Among 12 crystals of space group P4mm, the one with an electronic permittivity of 5.460, within 0.100, is sought. The electronic permittivity is calculated for one candidate at a time, with PBE in VASP 6.6.1.

Earlier work provides minimum direct gap for each candidate, as listed in the following table.

| candidate | minimum direct gap (eV) |
|---|---|
| Ca2ZrHfO6 | 3.88 |
| Pb2BrClF2 | 3.02 |
| CsTlBrF | 2.78 |
| ZrSnPb2O6 | 2.52 |
| NaHf2BiO6 | 2.80 |
| RbNaHI | 3.61 |
| NaZr2BiO6 | 2.82 |
| KNbO3 | 2.46 |
| Li2Be2CS | 2.04 |
| TiGeO3 | 2.66 |
| NaTi2BiO6 | 2.42 |
| Sr2TiPbO6 | 1.23 |

The choice is guided by earlier results for crystals of space group P4mm. In these, a larger minimum direct gap mostly went with a lower electronic permittivity. The search begins with Li2Be2CS. It gives 7.012. Too high a value is found. Next comes Pb2BrClF2, whose minimum direct gap is larger, at 3.02 eV. The result is 4.788. A straight line through the last two results puts the target at a minimum direct gap of about 2.72 eV. Of the crystals left, CsTlBrF comes nearest, with 2.78 eV. It gives 3.130. The rule of thumb fails for CsTlBrF. Its result lies further from the target. The minimum direct gap alone is not enough. The search proceeds. With the last result too low, KNbO3 is chosen next for its smaller minimum direct gap of 2.46 eV. Its calculation gives 5.401. This crystal meets the requirement. The search is finished after four runs.